## Screening crystals that contain oxygen for a target Young's modulus

Among 14 crystals that contain oxygen, which reaches a Young's modulus of 236.3 GPa to within 6.0 GPa? SevenNet calculations with SevenNet-l3i5+D3(BJ), one candidate at a time, will tell. Table: volume per atom of each candidate, from earlier calculations.

```
candidate   structure  volume per atom (Å³)
YAlO3            Imma                 10.23
LuAl3O6           R-3                  9.70
YInO3             R32                 13.88
HfTiZn2O6          R3                 10.97
Zr2SiGeO8       I-4m2                 11.59
LiTaO3            R3c                 10.63
GdScO3           Pnma                 12.51
TaBi2SbO8        P2/c                 15.79
BaSrTiSnO6        I-4                 13.22
Li2TaOF5         P3_1                 10.99
YSc2AlO6        P-6m2                 12.36
ScIn3O6           R-3                 12.71
SiGe2SnO8        Immm                  9.82
Bi2Te2O          C2/m                 26.89
```

Guide for the choice: in earlier results for crystals that contain oxygen, the Young's modulus was mostly lower where the volume per atom was larger. We start with LuAl3O6 and obtain 250.1 GPa. Since that is too high, LiTaO3, with a larger volume per atom of 10.63 Å³, is next. Result: 183.2 GPa. Since that is too low, SiGe2SnO8, with a smaller volume per atom of 9.82 Å³, is next. Result: 284.5 GPa. The result is above the target. We move to a larger volume per atom and take YAlO3 (10.23 Å³), which gives 233.4 GPa. It meets the target 236.3 GPa, and the search ends with this crystal.